**Finding a crystal with a given density among crystals that contain nickel**

This search looks through 11 crystals that contain nickel for a density of 7.071 g/cm³, within 0.300 g/cm³. I ran r2SCAN calculations in VASP for one candidate after another.

I list the candidates with their mean atomic mass, which was available before the search.

```
candidate              mean atomic mass (u)
Co2NiRuSi8 (Pmmm)                     41.86
YAlNi (P-62m)                         58.19
TlNi2S2 (I4/mmm)                      77.18
InNiSb (half-Heusler)                 98.42
FeNi2Pt (Pm)                          92.08
Al5Ni2Ru3 (P2/m)                      55.55
Al3NiCuRu (Cmcm)                      50.71
Hf2Ni (I4/mcm)                       138.56
Ni2SnBi (P-6m2)                      111.27
NiMoGe4 (R-3m)                        74.19
NiIrSi (half-Heusler)                 93.00
```

For crystals that contain nickel, earlier results show that a higher mean atomic mass mostly goes with a higher density, and I choose the next candidate on that basis.

1. My first calculation was for Co2NiRuSi8. It gave 5.276 g/cm³.
2. To bring the value up, I picked YAlNi, with a higher mean atomic mass (58.19 u), and got 5.360 g/cm³.
3. The result is below the target. Next came TlNi2S2, with a higher mean atomic mass of 77.18 u, which gave 7.045 g/cm³.

That matches the target of 7.071 g/cm³ within the tolerance, so this is the crystal I was after.